The goal is the share of As replaced by Sb that brings the Debye temperature of CdSiAs2 (I-42d) to 309.08 K, with a tolerance of 3.00 K. The runs use HSE06 in VASP. We can run calculations only at 0, 25, 50, 75 and 100 %.

At 25 %, the first calculation yields 286.18 K.
The value lies below the target. A single run gives no direction, so we try 50 % next and obtain 267.54 K.
The result moves away from the target, so we reverse the direction and run at 0 %, obtaining 307.52 K.
The result matches the target of 309.08 K within the tolerance, and the search stops after three runs.